We look for a minimum direct gap of 2.927 eV, within 0.200 eV, among 11 crystals that contain silicon, calculating one candidate at a time with LDA in VASP 6.6.1. Here is the volume per atom of each candidate, as found in earlier calculations.

| candidate | structure | volume per atom (Å³) |
|---|---|---|
| Si3Ge5 | R3m | 21.23 |
| ZrHf2SiO8 | Pmm2 | 10.19 |
| SiPbO3 | cubic perovskite | 9.97 |
| SiO2 | Ima2 | 17.91 |
| Si5Ge3 | Amm2 | 20.58 |
| Zr2SiN4 | Pm | 14.24 |
| MgSiO3 | C2/m | 9.72 |
| TiSiC2 | P6_3mc | 11.37 |
| Si5Ge3 | P3m1 | 20.75 |
| LaNbSiGeO8 | I-4m2 | 11.92 |
| SiGeO4 | P321 | 16.56 |

Earlier results show a rule for crystals that contain silicon: if the volume per atom is larger, the minimum direct gap is mostly smaller. The choice follows this rule.

We start with LaNbSiGeO8. Its minimum direct gap comes out as 2.718 eV. Too low. We pick a crystal with a smaller volume per atom, ZrHf2SiO8 (10.19 Å³), and get 1.887 eV. The result for ZrHf2SiO8 moved away from the target, against the rule of thumb, so volume per atom is not all that counts. We continue the search. Since the value is too low, the next candidate has a smaller volume per atom: MgSiO3 with 9.72 Å³, giving 4.995 eV. That is too high, so the next crystal should have a larger volume per atom: SiPbO3, with 9.97 Å³. It gives 3.046 eV. This crystal meets the target within the tolerance, and the search ends after four runs.